## Which biaxial strain in the (001) plane gives the in-plane stress we want for ThTc2Si2 (I4/mmm)

This search looks for the biaxial strain in the (001) plane at which the in-plane stress of ThTc2Si2 (I4/mmm) hits -1.426 GPa to within 0.300 GPa, using SevenNet-l3i5 as implemented in SevenNet 0.13.0. Runs are possible only at -1.6, -0.8, +0.8 and +1.6 %.

Starting point: +1.6 %, which gives 2.559 GPa.

The value so far is too high. Since more stretching needs more tensile stress, the next setting to try is -0.8 %, which gives -1.261 GPa. This is within the tolerance, and the search is complete after two runs.